Finding the strain along [001] under uniaxial stress that gives CuSbS2 (Pnma) a chosen transverse strain

At which strain along [001] under uniaxial stress does the transverse strain of CuSbS2 (Pnma) reach 0.15 %, within 0.03 %? Calculations with PET-OMat-S in UPET answer this. The choice is limited to -1, -0.5, +0.5 and +1 %, since runs are possible only there.

The first result, at -1 %, is 0.31 %.
The value so far is too high. Since a crystal that is stretched in one direction usually shrinks across it, the next setting is +0.5 %, which gives -0.14 %.
A straight line through the last two runs reaches the target at about -0.47 %. The nearest available setting, -0.5 %, gives 0.15 %.
The search therefore ends, since the result is within the tolerance.